At which strain along [0001] under uniaxial stress does the band gap of BeO (wurtzite) reach 7.636 eV, within 0.020 eV? Calculations with TPSS in Quantum ESPRESSO answer this. All structures come from an earlier relaxation with PBEsol. Runs are possible only at -3, -1.5, 0, +1.5 and +3 %.

We start at 0 %. The result is 7.757 eV.

This is too high. One run does not show which way to go. A second run at +3 % gives 7.438 eV.

The last two runs, joined by a straight line, hit the target near +1.1 %. The closest available setting is +1.5 %, which gives 7.625 eV.

This is within the tolerance of the target, 7.636 eV. The search ends here, after three runs.